## Target minimum direct gap in crystals that contain tin

Among 11 crystals that contain tin, one with a minimum direct gap of 1.202 eV, within 0.050 eV, is sought. The minimum direct gap is obtained with rVV10 in VASP, one candidate per run. The table lists the mean nearest-neighbour distance of each candidate, taken from earlier calculations.

| candidate | mean nearest-neighbour distance (Å) |
|---|---|
| GeSnO4 (P-3m1) | 2.060 |
| Pt3SnSe4S4 (P2/m) | 2.527 |
| SnS (Pnma) | 2.683 |
| Sn4Te2SeS (Pm) | 2.816 |
| Si2SnO6 (C2) | 1.674 |
| PtSn3S8 (P-3m1) | 2.575 |
| MgSnO3 (I4/mcm) | 2.102 |
| SnS2 (CdI2 type) | 2.624 |
| SnO (P4/nmm) | 2.270 |
| Sn4TeS7 (P3m1) | 2.705 |
| Sc2SnTe4 (R-3m) | 2.992 |

The candidates are crystals that contain tin. For such crystals that contain tin, earlier results link a larger mean nearest-neighbour distance with a smaller minimum direct gap in most cases. The choice relies on this link.

The first candidate is Sn4Te2SeS, with a minimum direct gap of 0.783 eV.

The value falls short of the target, so the search moves to a smaller mean nearest-neighbour distance. PtSn3S8, at 2.575 Å, gives 1.250 eV.

This crystal is the one that was looked for, and the search ends here.